Runs with PBE in Quantum ESPRESSO 7.5 determine at which share of Zn replaced by Mg the band gap of ZnSiN2 (P3m1) equals 0.614 eV, within 0.040 eV. For this question, the workflow performs runs at 0, 33.3, 66.7 and 100 % and at no intermediate setting.

Starting at 33.3 %, the calculation gives 0.918 eV. To find the direction after a result above the target, we run at 66.7 % and obtain 1.191 eV. We turn back and run at 0 %, on the other side, which gives 0.641 eV. The result matches the target of 0.614 eV within the tolerance, and the search stops after three runs.